## Which strain along [010] under uniaxial stress gives the wanted minimum direct gap for ZrTiO4 (Cm)

The minimum direct gap of ZrTiO4 (Cm) should come to 3.318 eV, within 0.004 eV. I searched for the strain along [010] under uniaxial stress that does this, using PBEsol in Quantum ESPRESSO. The calculations can only be done at -1.6, -0.8, 0, +0.8 and +1.6 %, so those are the values to pick from.

First I tried 0 %. The result was 3.293 eV. That was below the target, and one run can't show the direction. A second run at +0.8 % gave 3.260 eV. A straight line through the two latest results hits the target near -0.61 %. The nearest setting is -0.8 %, and there the result was 3.307 eV. Right direction, not far enough. I moved on to -1.6 %, and got 3.317 eV. This lies within the tolerance of the target. The search took four runs.